## Identification of a crystal with a given band gap from among crystals that contain oxygen

From 17 crystals that contain oxygen, a crystal is to be identified whose band gap is 4.1 eV, within 0.2 eV. The band gap is obtained one candidate at a time from revPBE+D3(BJ) calculations in CP2K. The crystal structures had been relaxed with PBEsol before these calculations.

The candidates are listed below together with their known mean atomic mass.

| candidate | structure | mean atomic mass (u) |
|---|---|---|
| LaLuO3 | R-3c | 72.4 |
| Cu2Ag2TeO6 | C2/m | 51.5 |
| Lu2ZnO4 | I4/mmm | 68.5 |
| SrSeO3 | P2_1/m | 42.9 |
| La4GaCuO8 | C2/m | 58.4 |
| GeO2 | Fd-3m | 34.9 |
| BPO4 | P3_121 | 17.6 |
| Lu2HgO4 | I4/mmm | 87.8 |
| Si2GeO6 | C2 | 25.0 |
| CdCu3O4 | Pm | 45.9 |
| AlGa3O6 | Cm | 33.2 |
| In2O3 | R-3c | 55.5 |
| Ba8Sb4H2O | I4/mmm | 106.9 |
| SiO2 | P3_221 | 20.0 |
| Sr2SeSO6 | P-1 | 38.2 |
| SiGeO4 | F-43m | 27.5 |
| Al2O3 | R-3c | 20.4 |

Among crystals that contain oxygen, the band gap has in earlier results mostly fallen as the mean atomic mass rises, and the search is guided accordingly. The first crystal calculated is AlGa3O6, with a result of 2.8 eV. As the value falls short of the target, the next candidate should have a lower mean atomic mass. This is Al2O3, at 20.4 u, which gives 6.1 eV. A straight line through the last two results puts the target at a mean atomic mass of about 28.2 u. Of the crystals left, SiGeO4 comes nearest, with 27.5 u. It gives 4.2 eV. This crystal therefore satisfies the condition, and the search ends after three runs.